# Tuning the mean nearest-neighbour distance of W (bcc) by thickness of a film with (111) faces

For W (bcc), the thickness of a film with (111) faces is sought at which the mean nearest-neighbour distance equals 2.5922 Å within a tolerance of 0.0090 Å. The calculations use PBEsol in the unnamed code. At settings other than 3.6, 10, 16.4 and 22.8 Å, no runs could be done.

The calculation at 3.6 Å serves as a starting point and gives 2.4867 Å. The value from the first run is too low, and that run used the extreme setting. Accordingly, the search continues on the one remaining side with 16.4 Å, which gives 2.6385 Å. Since the results at 3.6 Å and 16.4 Å bracket the target, a run is made at 10 Å, which lies between them. It yields 2.5885 Å. This result is close enough to the target of 2.5922 Å, so the search stops here, after three runs in total.